We want to find, among 13 crystals that contain chromium, one with a formation energy of −1.247 eV/atom (within 0.050 eV/atom). Each candidate is calculated in turn using PBE in VASP. As a guide, the mean atomic mass of all candidates is listed here.

| candidate | mean atomic mass (u) |
|---|---|
| La3Cr3Bi4 (I-4) | 140.86 |
| CrAuTe2 (P-3m1) | 126.04 |
| CrNi6Mo (Pmm2) | 62.51 |
| NbCr2RuN2 (P4mm) | 54.33 |
| Sc2CrFeO6 (R3) | 29.37 |
| ZrNb2CrN4 (Cm) | 48.13 |
| Cr2GaCo (Heusler) | 58.16 |
| CrFe3Co2O8 (R-3m) | 33.24 |
| HfCr2N3 (I4/mmm) | 54.08 |
| Lu2CrAl3 (P6_3/mmc) | 80.48 |
| VCr4P3 (I4/mcm) | 43.98 |
| CsCrS2 (R-3m) | 62.26 |
| Nb4Cr2C3 (P-3m1) | 56.85 |

For crystals that contain chromium, earlier results show that those with a higher mean atomic mass mostly have a higher formation energy. That helps decide which candidate to try next.

Starting with ZrNb2CrN4, the calculated formation energy is −0.915 eV/atom.

This is too high. Going to a lower mean atomic mass leads to Sc2CrFeO6, at 29.37 u, which gives −2.558 eV/atom.

Drawing a straight line through the last two points, the target corresponds to a mean atomic mass near 44.34 u. The nearest remaining crystal is VCr4P3 (43.98 u), which gives −0.484 eV/atom.

The linear estimate from the last two results is a mean atomic mass of roughly 38.61 u. CrFe3Co2O8, with 33.24 u, is the closest of those left, and its result is −1.235 eV/atom.

So this is the one, and the search ends after four runs.